The task is to find which of 13 crystals of space group P-4m2 has a volume per atom of 32.452 Å³, within 0.600 Å³. We calculate the volume per atom one candidate at a time with PET-OMAD-S+D3(BJ) in UPET.

The following table gives the mean atomic mass of every candidate.

```
candidate    mean atomic mass (u)
MgCdTe2                        98
GaInAs2                        84
GaAlSb2                        85
Ga2SbP                         73
ScTaO4                         48
AlGa2In3As6                    80
Al5GaSb6                       78
KMgScN2                        27
Ga2AsN                         57
InAlSb2                        96
Al2SbP                         52
Mg2SeS                         40
GaAlAs2                        62
```

Earlier results show a trend within crystals of space group P-4m2. A higher mean atomic mass mostly comes with a larger volume per atom, which points to the next candidate. The search begins with Ga2AsN. Its volume per atom comes out at 16.017 Å³. Too low. The next choice is MgCdTe2, with a higher mean atomic mass of 98 u, and it returns 32.508 Å³. MgCdTe2 returns 32.508 Å³ and meets the target, which closes the search after two runs.